**The biaxial strain in the (001) plane required for a chosen volume per atom in Be2SiSnP4 (I-4)**

We wish to determine the biaxial strain in the (001) plane for which Be2SiSnP4 (I-4) has a volume per atom of 18.798 Å³, allowing a tolerance of 0.040 Å³. Each trial is a calculation with MACE-MPA-0, carried out in MACE 0.3.16. Only the settings 0, +1, +2 and +3 % may be used for runs. Intermediate values are not accessible.

The first run, at 0 %, gives 18.341 Å³. As the value found so far is too low and stretching a crystal usually gives it more volume, the search continues with +1 %. The result at this setting is 18.530 Å³. From a linear estimate based on the last two runs, the target should be reached at about +2.4 %. The run at +2 %, the nearest possible setting, gives 18.714 Å³. The change was in the right sense but too small. The next run is therefore made further on, at +3 %, and gives 18.893 Å³. Between the neighbouring settings +2 % and +3 % the result passes through the target value 18.798 Å³, but neither setting brings it within the tolerance. The best available choice is +2 %, which gives 18.714 Å³. A linear estimate between the two results places the target near +2.5 %.